The task was to find a crystal with a band gap of 3.795 eV, within 0.070 eV, among 11 crystals of space group Cm. Calculations used PBE in Quantum ESPRESSO, one crystal after another. The crystal structures had been relaxed with PBEsol before these calculations. The mean atomic mass did not need calculating. It was known for all candidates, as follows.

| candidate | mean atomic mass (u) |
|---|---|
| Zr2Hf2NbN5 | 70.2 |
| Sc4AlGaN6 | 30.0 |
| Ga2In4Sb3P3 | 88.1 |
| Zr2N2O | 45.3 |
| Mg2GeSnO6 | 33.6 |
| Mn3TlAuO8 | 53.4 |
| GaIn4Sb3As2 | 104.4 |
| Sc3AlO6 | 25.8 |
| ScGaIn2N4 | 50.0 |
| K4AgAuSbAs | 82.2 |
| TiNb2VS8 | 45.1 |

Earlier results for crystals of space group Cm showed a pattern. Those with a higher mean atomic mass mostly had a smaller band gap. This guided the choice. K4AgAuSbAs was calculated first. The band gap was 1.091 eV. The result was below the target. We chose Sc4AlGaN6, whose mean atomic mass was lower at 30.0 u. It gave 0.938 eV. The value for Sc4AlGaN6 went the wrong way. Mean atomic mass did not explain everything. We kept searching. A lower mean atomic mass should bring the value up, so Sc3AlO6 is chosen, with 25.8 u. Its result is 3.749 eV. This was the crystal we were looking for. The search stopped.